Task: tune the biaxial strain in the (0001) plane until Al2O3 (R-3c) has a minimum optical phonon frequency of 296.95 cm⁻¹, within 0.60 cm⁻¹. All runs are PBEsol in VASP 6.6.1. The available settings are limited to -0.75, 0, +0.75 and +1.5 %, and the answer must be sought among these.

The first run, at 0 %, gives 300.51 cm⁻¹. Too high so far. To see which direction helps, a second run at +1.5 %: 292.40 cm⁻¹. From a straight line through the two latest results, the target should be near +0.66 %. At +0.75 %, the closest option, the result is 296.54 cm⁻¹. This falls within the tolerance of the target, and the search ends after three runs.